## Finding the share of Li replaced by Na that gives LiCl (rock salt) a desired lattice parameter a

The question addressed here is at which share of Li replaced by Na the lattice parameter a of LiCl (rock salt) reaches 5.69 Å, within 0.03 Å, and it is answered by PBE calculations in Quantum ESPRESSO 7.5. Calculations are available only at 0, 25, 50, 75 and 100 %, so the answer can be given only in terms of these settings.

At 25 %, the initial run produces 5.33 Å. This is too low, and a single run does not show in which direction the setting should move, so a second run is made at 50 %, giving 5.47 Å. The last two runs, joined by a straight line, suggest that the target lies at about 89 %. The next run therefore uses 100 %, the nearest setting available, and gives 5.70 Å. Since this agrees with the target of 5.69 Å within the tolerance, no further runs are needed.